At what biaxial strain in the (110) plane does GaAs (zinc blende) arrive at a volume per atom of 23.55 Å³, give or take 0.07 Å³? The search below answers this with PBEsol calculations in GPAW. Because runs can only be performed at -2, -1, 0, +1 and +2 %, the question comes down to choosing among these settings.

To begin with, a run at 0 % gives 23.03 Å³.
It is known that stretching a crystal usually gives it more volume. Since the value found so far is too low, the search shifts accordingly to +2 %, where the result is 23.70 Å³.
The runs at 0 % and +2 % fall on either side of the target, so the next one goes to +1 %, between them, giving 23.36 Å³.
In the end no setting hits the mark. The neighbouring settings +1 % and +2 % give results that bracket the target of 23.55 Å³, yet neither falls within the tolerance. The closer of the two is +2 %, at 23.70 Å³, and a straight line between the two results would reach the target at roughly +1.6 %.